A search among crystals that contain bismuth for a chosen minimum direct gap

Goal: a minimum direct gap of 1.39 eV, to within 0.10 eV. The candidates are 11 crystals that contain bismuth. WC calculations in GPAW 26.7.0 are run for one at a time. All structures come from an earlier relaxation with PBEsol.

Each candidate comes with a known mean atomic mass:

| candidate | structure | mean atomic mass (u) |
|---|---|---|
| Bi2SeO2 | I4/mmm | 105.79 |
| Bi2Se3 | Pnma | 130.97 |
| Sr2NbBiO6 | Pmm2 | 57.31 |
| Ge2Bi2Te5 | Cm | 133.47 |
| KBiS2 | R-3m | 78.05 |
| MgTiBi2O6 | R-3 | 58.61 |
| NaLiBi2O6 | R3 | 54.39 |
| KLiBi2O6 | R3 | 56.00 |
| AlB2BiO6 | C2 | 35.36 |
| NaZr2BiO6 | Pmm2 | 51.04 |
| Bi2SO2 | I4/mmm | 96.40 |

For crystals that contain bismuth, earlier results help. When the mean atomic mass is higher, the minimum direct gap is mostly smaller. The choice follows this trend.

The search begins with Bi2SO2. It gives 1.56 eV.

The value is above the target. Next is Bi2SeO2, with a higher mean atomic mass of 105.79 u. It gives 1.44 eV.

The result matches 1.39 eV within the tolerance. The search among the crystals stops here.